At what biaxial strain in its plane does the film height of CoSb2Te4 (single layer) come to 10.49 Å (within 0.02 Å)? To find out, we ran PBE calculations in VASP 6.6.1. The available settings are -1.5, -0.75, 0, +0.75 and +1.5 %, and no others can be run.

We start at 0 % and get 10.46 Å. The value is too low, but one run does not show the direction. We try +1.5 % next and get 10.30 Å. That moved away from the target, so we switch to the other side and try −1.5 %. The result is 10.62 Å. With −1.5 % and 0 % on either side of the target, −0.75 % is the natural next step. It gives 10.54 Å. The search ends without a match. The target of 10.49 Å lies between the results for −0.75 % and 0 %, which are neighbouring settings, but neither result is within the tolerance. The closest is 0 % with 10.46 Å. A straight line between the two results would reach the target at about −0.28 %.